### The band gap across crystals of space group Pmm2 and the search for a target value

The question: which of 11 crystals of space group Pmm2 has a band gap of 0.856 eV, within 0.100 eV? The band gap is calculated with HSE03 in VASP 6.6.1, one candidate at a time. Structure relaxation was done separately, with PBE.

Each candidate's mean atomic mass is known in advance, as follows:

| candidate | mean atomic mass (u) |
|---|---|
| Zn3CdTe3S | 90.4 |
| SiGe | 50.4 |
| AlInAsP | 61.9 |
| Ga3InAs3P | 72.5 |
| HfTi2Pb3O9 | 69.3 |
| GaInAsP | 72.6 |
| AlGaSbAs | 73.3 |
| BaSrZr2O6 | 50.3 |
| SiSn | 73.4 |
| Mg3CdTe3S | 75.0 |
| In4SbAs2P | 95.2 |

The trend holds within crystals of space group Pmm2. Earlier results link a higher mean atomic mass to a smaller band gap in most cases. So the mean atomic mass guides the choice. We start with AlGaSbAs. The result is 0.631 eV. We are below the target. We pick a crystal with a lower mean atomic mass. That is Ga3InAs3P, with 72.5 u, and it gives 0.846 eV. Ga3InAs3P meets the target, with 0.846 eV. The search took two runs.